To find the biaxial strain in the (111) plane at which ZnCuRh4O8 (F-43m) has a volume per atom of 11.399 Å³ (within 0.020 Å³), I did a series of PBE runs with CP2K. I should mention that I'm limited to -3.6, -2.4, -1.2 and 0 %, and runs at any other setting aren't possible.

The first run, at 0 %, gave 11.525 Å³. Because stretching a crystal usually gives it more volume, a value that is too high tells you which side of the range to search. I therefore went to −2.4 % and got 11.273 Å³. Drawing a straight line through the last two results gives about −1.2 % for the target. The closest setting I could use was −1.2 %, and there the result was 11.399 Å³. That falls within the tolerance, so no further runs were needed.

For reference, here are all the runs described above, in the order I did them.

\begin{tabular}{lr}
\hline
strain (\%) & volume per atom (Å³) \\
\hline
0 & 11.525 \\
-2.4 & 11.273 \\
-1.2 & 11.399 \\
\hline
\end{tabular}